The in-plane stress of TaIrGe (half-Heusler) depends on the biaxial strain in the (110) plane. The aim is a value of -7.57 GPa, within 0.70 GPa. The runs use PBEsol in the unnamed code. Calculations are available only at -2, -1, +1 and +2 %.

A first calculation at +1 % yields 3.31 GPa. A result that is too high calls for a change of setting. The change is chosen because more stretching needs more tensile stress. -1 % is taken next. It yields -3.67 GPa.

A straight line through the last two runs reaches the target at about -2.1 %. The nearest available setting is -2 %. It gives -7.73 GPa. The target of -7.57 GPa is reached within the tolerance. The search ends after three runs.